Goal: find the biaxial strain in the (0001) plane at which the density of GaIn3AsP3 (R3m) reaches 4.58 g/cm³, within 0.01 g/cm³. Calculations with PBE in CP2K answer this. Runs are possible only at -2, -1, 0, +1 and +2 %.

A first calculation at 0 % yields 4.65 g/cm³. Current result too high, and stretching a crystal usually lowers its density, so the search moves to +2 %. Result: 4.51 g/cm³. A straight line through the last two runs reaches the target at about +1.0 %. The nearest available setting is +1 %, which gives 4.58 g/cm³. Target reached within the tolerance after three runs, so no further runs are needed.